### How to screen crystals that contain carbon for a target bulk modulus

Using PET-OMAD-S in UPET 0.3.1, we will calculate the bulk modulus of 12 crystals that contain carbon one by one until we find one at 212.6 GPa, allowing a deviation of 10.0 GPa. The table below collects the formation energy for all candidates, known from earlier calculations.

```
candidate	formation energy (eV/atom)
Si5Ge4Sn3C4 (P3m1)	0.46
In2CS (R3m)	0.26
Ti2Nb2C3N (I4/mmm)	-1.01
TiW2CN2 (Amm2)	-0.61
Ta3C2 (R3m)	-0.60
Si6GeC7 (R3m)	-0.17
Si8Ge2SnC (C2)	0.15
TaV2MoC4 (C2/m)	-0.41
Ta2NbW3C5 (P1)	-0.32
MoSiC2 (R3m)	0.25
GeSnPb3C3 (Cm)	1.14
TaNbC2 (Pm)	-0.16
```

Earlier results for crystals that contain carbon show that those with a higher formation energy mostly have a lower bulk modulus. We can use this to guide the choice.

We begin with Si8Ge2SnC. Its calculated bulk modulus is 90.3 GPa. Because the result is too low, we choose Ta3C2, whose formation energy of -0.60 eV/atom is lower. Its result is 247.9 GPa. A straight line through the last two results puts the target at a formation energy of about -0.43 eV/atom. Among the crystals left, TaV2MoC4 comes nearest (-0.41 eV/atom), and it gives 293.8 GPa. Contrary to expectation, TaV2MoC4 moved the result away from the target. The formation energy alone does not decide the outcome, and the search goes on. Because the result is too high, we choose Si6GeC7, whose formation energy of -0.17 eV/atom is higher. Its result is 208.0 GPa. This is the crystal we were looking for, so the search is finished.